We have 13 crystals that contain ruthenium and want the one whose density is 14.98 g/cm³, give or take 0.30 g/cm³. Each candidate is calculated separately with WC in GPAW 26.7.0.

The mean atomic mass is already known for every candidate, as listed below.

```
candidate                  mean atomic mass (u)
RuO2 (rutile)                              44.4
Al4CuRu (I422)                             45.4
FeRu (CsCl type)                           78.5
RuPbAsP (P3m1)                            103.5
NiRu (CsCl type)                           79.9
RuSi (P2_13)                               64.6
SrRuO3 (cubic perovskite)                  47.3
V2RuMo (Heusler)                           74.7
HfInIrRu (F-43m)                          146.7
Al3CuRu2 (P4/mmm)                          57.8
TaCo2Ru (P4/mmm)                          100.0
Ru3W (P6_3/mmc)                           121.8
TiCu4Ru (F-43m)                            67.2
```

Earlier results for crystals that contain ruthenium show that those with a higher mean atomic mass mostly have a higher density. That is a useful guide when choosing the next candidate. The first candidate is V2RuMo, and its density comes out at 9.11 g/cm³. To bring the value up, the next candidate needs a higher mean atomic mass. That is HfInIrRu, with 146.7 u, which gives 14.79 g/cm³. So this crystal is the one, found after two runs.